### Screening crystals that contain fluorine for a chosen shear modulus

The target is a shear modulus of 32.75 GPa, within 0.90 GPa, among 12 crystals that contain fluorine. Each candidate is calculated separately with PET-MAD-S 1.6+D3(BJ) in UPET.

The formation energy of the candidates, taken from earlier calculations, is listed below.

| candidate | structure | formation energy (eV/atom) |
|---|---|---|
| BaSrF4 | P4/mmm | -4.27 |
| CsRbTiF6 | P3m1 | -3.59 |
| CsYF4 | R-3m | -4.01 |
| SnAs2H22C16Br6F2 | P-1 | -0.28 |
| Sr2CaF6 | P-3m1 | -4.30 |
| NaAsF4 | R-3m | -2.32 |
| NbInF8 | Amm2 | -3.09 |
| Na2LiF3 | Immm | -3.05 |
| Li4AgF5 | C2/m | -2.76 |
| TiSnF8 | Cmmm | -3.11 |
| RbK5F6 | C2/m | -3.00 |
| CuAgF4 | P2_1/c | -1.52 |

Among crystals that contain fluorine, a higher formation energy mostly goes with lower values of shear modulus, according to earlier results. The search uses this. The first candidate is CuAgF4, with a shear modulus of 14.90 GPa. The value is too low, so CsRbTiF6 is tried next for its lower formation energy of -3.59 eV/atom. It gives 17.43 GPa. That is too low, so a crystal with a lower formation energy comes next: Sr2CaF6, with -4.30 eV/atom. It gives 35.35 GPa. A linear estimate from the last two results points to a formation energy of about -4.20 eV/atom. The nearest remaining candidate is BaSrF4, at -4.27 eV/atom, which gives 32.56 GPa. The search therefore ends here with the crystal sought.